Runs with PET-OMat-S in UPET 0.3.1 are used to find the biaxial strain in the (001) plane at which Fe2Co3Pt (Cmmm) has a mean nearest-neighbour distance of 2.459 Å, to within 0.001 Å. Calculations are available only at the following settings: -3, -2, -1 and 0 %.

Starting at 0 %, the result is 2.444 Å.

With the first value too low at an end of the available range, all remaining settings lie on one side of it. Next comes -1 %, at which the result is 2.445 Å.

The step was in the right direction but fell short. A run further on, at -3 %, yields 2.459 Å.

That is close enough to 2.459 Å, and no further runs are made. In total three runs were needed.